**Search for a prescribed minimum direct gap among crystals that contain aluminium**

This search identifies, among 13 crystals that contain aluminium, a crystal whose minimum direct gap equals 3.14 eV within 0.10 eV, calculating one candidate at a time (RPBE, SIESTA 5.4.2).

Earlier calculations give the formation energy of each candidate:

| candidate | structure | formation energy (eV/atom) |
|---|---|---|
| ScAlO3 | R3c | -3.10 |
| La2AlBiO6 | P-6m2 | -2.55 |
| AlGaO3 | R3m | -2.22 |
| ScAlCu2O4 | P-3m1 | -2.04 |
| ScAl2InO6 | R3 | -2.58 |
| AlSb | wurtzite | -0.21 |
| AlN | zinc blende | -1.37 |
| Al3SbAsP | P3m1 | -0.40 |
| LaAl2BiO6 | R32 | -2.54 |
| ScAlN2 | P3m1 | -1.47 |
| AlN | wurtzite | -1.41 |
| AlGaInP3 | P3m1 | -0.41 |
| Al2O3 | R-3c | -2.82 |

For crystals that contain aluminium, earlier results link a higher formation energy mostly to a smaller minimum direct gap. This guides the selection. Al3SbAsP is tried first, with a minimum direct gap of 0.62 eV. This is too low, so a crystal with a lower formation energy follows: ScAlCu2O4 (-2.04 eV/atom), giving 2.16 eV. A straight line through the last two results puts the target at a formation energy of about -3.08 eV/atom. Of the remaining candidates, ScAlO3 (-3.10 eV/atom) comes nearest and gives 4.73 eV. A linear estimate places the target near a formation energy of -2.44 eV/atom. The closest remaining candidate, LaAl2BiO6 at -2.54 eV/atom, yields 2.72 eV. Linear estimation suggests a formation energy of about -2.66 eV/atom. Among those left, ScAl2InO6 (-2.58 eV/atom) is closest, with a result of 3.16 eV. This crystal meets the target of 3.14 eV, ending the search after five runs.